## Selection of a crystal by formation energy from crystals that contain magnesium

The target was a formation energy of −2.07 eV/atom, within 0.10 eV/atom, among 14 crystals that contain magnesium. Each candidate was calculated separately with PBEsol in VASP 6.6.1.

The following table gives the mean nearest-neighbour distance of the candidates, as found in earlier calculations.

| candidate | structure | mean nearest-neighbour distance (Å) |
|---|---|---|
| Mg5ZnO6 | C2/m | 2.102 |
| Rb2MgF4 | I4/mmm | 2.243 |
| MgZn3Se2S2 | Cm | 2.379 |
| MgCdAuSn | F-43m | 2.997 |
| MgCuGeSnO6 | R3 | 1.957 |
| MgWH2O5 | P-1 | 1.546 |
| MgCdGe2O4 | R3m | 2.034 |
| Mg5Hg2O7 | R-3m | 2.157 |
| Mg2Co | CdI2 type | 2.615 |
| MgCo3O4 | P3m1 | 1.929 |
| MgZn5O6 | R3 | 1.971 |
| MgNi3B | Pm-3m | 2.069 |
| MgSiAsP | R3m | 2.349 |
| Mg2AsCl | P3m1 | 2.532 |

In earlier results for crystals that contain magnesium, those with a larger mean nearest-neighbour distance had mostly shown a higher formation energy. The candidates were selected on this basis.

The search started with Mg2AsCl, for which the result was −1.02 eV/atom. A result that high called for a smaller mean nearest-neighbour distance. The next candidate, Mg5Hg2O7, with a mean nearest-neighbour distance of 2.157 Å, gave −2.02 eV/atom. With this result, the crystal that had been sought was found after two runs.